The effective hole mass of crystals that contain tungsten and the search for a target value

We search 12 crystals that contain tungsten for an effective hole mass of 0.771 mₑ, within 0.020 mₑ, and calculate the effective hole mass for one candidate at a time with rev-vdW-DF2 in CP2K 2026.2. The calculations use crystal structures that we relax beforehand with PBE+D3(BJ). The table below lists the band gap for each candidate, taken from earlier calculations.

| candidate | band gap (eV) |
|---|---|
| W4SeS7 (Pm) | 0.82 |
| WS2 (P6_3/mmc) | 0.85 |
| WMoTe4 (Cm) | 0.69 |
| W2MoSeS5 (Cm) | 0.79 |
| WMo2Se3S3 (Cm) | 0.74 |
| WMoTeSe3 (Pmn2_1) | 0.67 |
| W3MoSe2S6 (Cm) | 0.78 |
| WSeS (P6_3mc) | 0.78 |
| W2Mo2SeS7 (Cm) | 0.77 |
| W3MoTe4Se4 (Pmm2) | 0.70 |
| W3MoS8 (Pmm2) | 0.80 |
| WMoSe2S2 (Pm) | 0.70 |

Among crystals that contain tungsten, a larger band gap mostly goes with a smaller effective hole mass, according to earlier results. This guides which candidate I pick next. We start with W4SeS7, whose effective hole mass comes out at 0.646 mₑ. The value falls short of the target. We therefore try W2MoSeS5, which has a smaller band gap of 0.79 eV, and obtain 0.656 mₑ. This is below the target, so we pick a crystal with a smaller band gap next: W2Mo2SeS7, with a band gap of 0.77 eV. It gives 0.700 mₑ. A linear estimate from the last two results points to a band gap of about 0.74 eV. WMo2Se3S3 comes closest among those left, with 0.74 eV, and gives 0.763 mₑ. This matches 0.771 mₑ within the tolerance, so the search ends here after four runs.